Which of the crystals that contain copper has the wanted formation energy?

Using SevenNet-0 calculations in SevenNet 0.13.0, one crystal at a time, we look among 13 crystals that contain copper for a formation energy of −1.991 eV/atom, within 0.080 eV/atom. For each candidate we already know the mean atomic mass, as shown in the following table.

| candidate | mean atomic mass (u) |
|---|---|
| Na2CuSi2O6 (P2_1/c) | 24 |
| In2CuSnO6 (P-6m2) | 51 |
| CoCu2Sn (Cmcm) | 76 |
| Ba2Cu3AgO4 (C2/m) | 64 |
| FeCu2GeS4 (I-42m) | 48 |
| Al5CuRu (P-6m2) | 43 |
| CuAsF4 (R-3m) | 36 |
| TaCu2Rh (P4/mmm) | 103 |
| Ni2Cu3Ir (P3m1) | 83 |
| Ti2Al5Cu2Rh5 (P4mm) | 62 |
| Al8Cu3Rh (C2) | 42 |
| In2Cu (I4/mmm) | 98 |
| Al2CuPt (P3m1) | 78 |

The search is guided by a trend seen in earlier results for crystals that contain copper. In these, the ones with a higher mean atomic mass mostly have a higher formation energy as well.

The search opens with TaCu2Rh, whose formation energy is −0.083 eV/atom. This is too high, so we turn to a crystal with a lower mean atomic mass: FeCu2GeS4, whose mean atomic mass is 48 u. It gives −0.346 eV/atom. The value lies above the target, so the next candidate should have a lower mean atomic mass. We take Na2CuSi2O6, with 24 u, and obtain −2.156 eV/atom. That falls short, so we pick a candidate with a higher mean atomic mass, namely CuAsF4 (36 u), which yields −1.495 eV/atom. Having completed four runs, we can state the outcome of the exercise. The rule of the search, read against the results obtained, requires a mean atomic mass between 24 u and 36 u if the crystal is to reach −1.991 eV/atom. Since none of the remaining candidates has a mean atomic mass in that range, the search stops here without a match, the nearest result being −2.156 eV/atom for Na2CuSi2O6.